# Tuning the volume per atom of Nb3Co2NiRu6 (Pmm2) through the pressure

Which pressure puts the volume per atom of Nb3Co2NiRu6 (Pmm2) at 13.76 Å³, allowing 0.03 Å³ either way? Runs with PBE in SIESTA provide the answer. The calculations could be run only at 0, 4, 8 and 12 GPa.

A first run at 0 GPa returns 13.98 Å³.

A known effect guides the next step: pressure lowers the volume per atom. The value so far is too high. So the search moves to 8 GPa. That run gives 13.57 Å³.

Following a straight line through the last two points leads to about 4.3 GPa. The nearest setting on offer is 4 GPa, and it yields 13.77 Å³.

That is within the tolerance, so the search ends here.

For reference, the following table collects each run from the text in its original order.

| pressure (GPa) | volume per atom (Å³) |
|---|---|
| 0 | 13.98 |
| 8 | 13.57 |
| 4 | 13.77 |